For VSnS4 (single layer), we vary the strain along the line at right angles to a shortest lattice vector under uniaxial stress until the mean nearest-neighbour distance matches 2.4259 Å to within 0.0005 Å, calculated with PET-OMat-S in UPET. No setting other than -2, -1, 0, +1 and +2 % can be sampled.

We start at 0 % and obtain 2.4290 Å. −2 % is chosen next because the value is too high and stretching a crystal usually moves its atoms apart. This run gives 2.4234 Å. From a straight line through the last two runs, the target lies near −1.1 %. Running at the nearest setting, −1 %, yields 2.4261 Å. This lies within the tolerance, and the search ends after three runs.